# The shear modulus of crystals of space group Pa-3: locating a chosen value

To find which of 8 crystals of space group Pa-3 reaches a shear modulus of 22.1 GPa within 3.0 GPa, calculations with PBE+D3(BJ) in GPAW 26.7.0 are made candidate by candidate.

The volume per atom of each candidate is known from earlier calculations and is listed below.

| candidate | volume per atom (Å³) |
|---|---|
| PtAs2 | 17.952 |
| RuSe2 | 17.425 |
| ZnSe2 | 20.394 |
| GeS2 | 17.674 |
| HfS2 | 20.269 |
| SiS2 | 15.336 |
| TiS2 | 17.444 |
| ZrSe2 | 23.655 |

Earlier results for crystals of space group Pa-3 show that those with a larger volume per atom mostly have a lower shear modulus, which guides the choice among these candidates.

For SiS2, the first candidate, the result is 62.5 GPa.

With the result above the target, GeS2 is chosen for its larger volume per atom of 17.674 Å³. It gives 22.6 GPa.

Since this is within the tolerance of the target value, this crystal is the one that was looked for, found after two runs.